**Finding the right maximum zone-centre phonon frequency without LO shift among crystals of space group P3m1**

Using MACE 0.3.16 with MACE-MPA-0, we calculate the maximum zone-centre phonon frequency without LO shift of 12 crystals of space group P3m1 one at a time until one comes within 30.0 cm⁻¹ of 482.4 cm⁻¹. From earlier calculations, we have the following values of mean nearest-neighbour distance for the candidates.

| candidate | mean nearest-neighbour distance (Å) |
|---|---|
| In4Co3Au | 2.622 |
| Sc2Al3BN6 | 1.847 |
| In2Au4Pd3Sb3 | 2.746 |
| SrSnCO | 2.204 |
| MnWAsP | 2.359 |
| La2Y2Sc2O9 | 2.253 |
| Al3FePt4 | 2.569 |
| TaNbSi | 2.560 |
| Al2Ga6SbAs7 | 2.494 |
| Hg6SeS5 | 2.608 |
| Ga3In3B2N8 | 1.849 |
| HfCr2WN4 | 2.114 |

Earlier results for crystals of space group P3m1 show that those with a larger mean nearest-neighbour distance mostly have a lower maximum zone-centre phonon frequency without LO shift, which helps guide the choice here. We begin with HfCr2WN4, whose maximum zone-centre phonon frequency without LO shift comes out as 535.6 cm⁻¹. With the result above the target, we try SrSnCO, whose mean nearest-neighbour distance of 2.204 Å is larger. Its result is 461.9 cm⁻¹. So this crystal is the one sought, found in two runs.